At what biaxial strain in the (001) plane does the band gap of WMoSe2S2 (Pm) reach 1.217 eV, within 0.008 eV? Calculations with HSE06@PBE in GPAW answer this question. The structures used here come from an earlier relaxation with PBE+D3(BJ). Only the settings -4.5, -3, -1.5 and 0 % can be computed.

Starting at -4.5 %, we obtain 1.382 eV.

The opening run sat at one end of the range of settings. Its value is too high. This leaves only the settings on one side. The search continues with -3 %, which yields 1.312 eV.

A straight line through the last two runs reaches the target at about -1.0 %. The nearest available setting is -1.5 %, and it gives 1.247 eV.

The value moved toward the target without reaching it. We therefore go on to 0 %, which yields 1.212 eV.

This meets the target of 1.217 eV within the tolerance. The search stops after four runs.

The table below lists all runs described above in the order in which they were made.

```
strain (%)  band gap (eV)
-4.5                1.382
-3                  1.312
-1.5                1.247
0                   1.212
```